Screening crystals of space group Cm that contain phosphorus by density

Target: a density of 10.0 g/cm³, give or take 0.3 g/cm³. Candidates: 11 crystals of space group Cm that contain phosphorus. Method: PET-OMAD-S in UPET 0.3.1, one crystal per run.

Each candidate with its mean atomic mass, which we already have:

```
candidate   mean atomic mass (u)
Ga6AsP5                    54.01
TaNbWP3                    91.77
Ga3In3AsP5                 65.29
In4SbAsP2                  89.74
Ga4P3N                     48.23
GaInB6P4N4                 26.83
TaW2MoP4                   96.06
AlInSbP                    73.63
Al4AsP3                    34.47
TaNbP2                     83.95
Al7As3P4                   38.40
```

Earlier results for crystals of space group Cm that contain phosphorus show that those with a higher mean atomic mass mostly have a higher density. That guides the choice here.

1. We start with AlInSbP, which gives 4.6 g/cm³.
2. Too low, so we go to a higher mean atomic mass: TaW2MoP4 (96.06 u), which gives 11.0 g/cm³.
3. Join the last two results with a straight line and the target falls at a mean atomic mass near 92.56 u. We take TaNbWP3, with 91.77 u, and get 10.1 g/cm³.

That settles it. This crystal is the one looked for.